The question addressed is which of 10 crystals of space group R3m has a bulk modulus of 53 GPa, within 5 GPa. The bulk modulus is calculated one candidate at a time with PET-OMAD-S in UPET. Earlier calculations provide the mean nearest-neighbour distance of every candidate, as shown below.

```
candidate    mean nearest-neighbour distance (Å)
AlIn4Sb2As3                                 2.62
HgSiN2                                      1.85
B5As2PN2                                    1.75
Al2Ga2InAs5                                 2.47
Li3NbTe3S                                   2.45
Be2Pb2AsP3                                  2.33
CdGeN2                                      1.92
CsLaAsCl                                    3.11
Hg2SeS                                      2.57
Ca4In4SbAs3                                 2.86
```

Earlier results for crystals of space group R3m show that those with a larger mean nearest-neighbour distance mostly have a lower bulk modulus. This trend is used to guide the choice of candidates. A first calculation was made for Ca4In4SbAs3, giving 43 GPa. Since the result was too low, AlIn4Sb2As3 was chosen next for its smaller mean nearest-neighbour distance of 2.62 Å. A value of 50 GPa was obtained. The result matches the target, 53 GPa, and this crystal is accepted. The search is completed after two runs.